**Al3GaO6 (R3): reaching a target band gap by varying the biaxial strain in the (0001) plane**

Search for Al3GaO6 (R3): at what biaxial strain in the (0001) plane is the band gap equal to 4.6 eV, within 0.1 eV? Each run is a PBEsol calculation in Quantum ESPRESSO. Runs are available only at -1, 0, +1 and +2 %.

Starting at -1 % gives 5.0 eV. The first run sat at an extreme setting and came out too high. That leaves settings on one side only. +1 % is next. It gives 4.6 eV. This is within the tolerance. The search ends.